The aim was to identify, among 10 crystals of space group F-43m, a crystal whose formation energy equals -2.3002 eV/atom to within 0.0800 eV/atom. Calculations at the HSE06 level were run with the unnamed plane-wave code for one candidate at a time. The mean atomic mass was available for every candidate in advance and is tabulated below.

| candidate | mean atomic mass (u) |
|---|---|
| TaNb5 | 107.58 |
| HfTaAl4 | 77.89 |
| BaCaAlRuO6 | 40.15 |
| Ga7InSb8 | 98.56 |
| Fe2RuSn | 82.87 |
| BaCaGaRuO6 | 44.42 |
| TiCu4Ru | 67.19 |
| TiCu4Ag | 68.32 |
| Cu8SeO3 | 52.94 |
| HfTiAl4 | 55.71 |

Among crystals of space group F-43m, a higher mean atomic mass has mostly been found together with a higher formation energy in earlier results. The choice of the next candidate is guided by this.

1. The calculations began with TiCu4Ag, whose formation energy came out as 0.0211 eV/atom.
2. A result above the target was obtained, so BaCaAlRuO6 was selected, having a lower mean atomic mass of 40.15 u. The calculation gave -2.3285 eV/atom.

The target of -2.3002 eV/atom is thus met within the tolerance, and the search is concluded after two runs.